A target minimum optical phonon frequency among crystals of space group Pmc2_1

Below, 9 crystals of space group Pmc2_1 are examined one at a time until one has a minimum optical phonon frequency within 3 cm⁻¹ of 114 cm⁻¹. Each minimum optical phonon frequency is calculated with PET-OMAD-S in UPET 0.3.1. We already have the mean nearest-neighbour distance of every candidate from earlier calculations. These values are:

| candidate | mean nearest-neighbour distance (Å) |
|---|---|
| NiPtSi2 | 2.3231 |
| ZrTaSi2 | 2.5406 |
| Hf2SiC | 2.3144 |
| WSiGe | 2.5242 |
| Pt2SiGe | 2.4385 |
| HfWO5 | 1.8455 |
| ZrVSi2 | 2.4895 |
| ZrNbSi2 | 2.5456 |
| TaNbN2 | 2.0484 |

We rely on a trend seen in earlier results for crystals of space group Pmc2_1. Those with a larger mean nearest-neighbour distance mostly have a higher minimum optical phonon frequency. The search begins with Pt2SiGe, and the result is 12 cm⁻¹. Since the value falls short of the target, ZrNbSi2 was taken next because of its larger mean nearest-neighbour distance of 2.5456 Å. The result is 143 cm⁻¹. A straight line through the two latest results meets the target at a mean nearest-neighbour distance of about 2.5219 Å, so the next candidate is WSiGe, at 2.5242 Å. It yields 112 cm⁻¹. This crystal is the one the search was for. It took three runs to find it.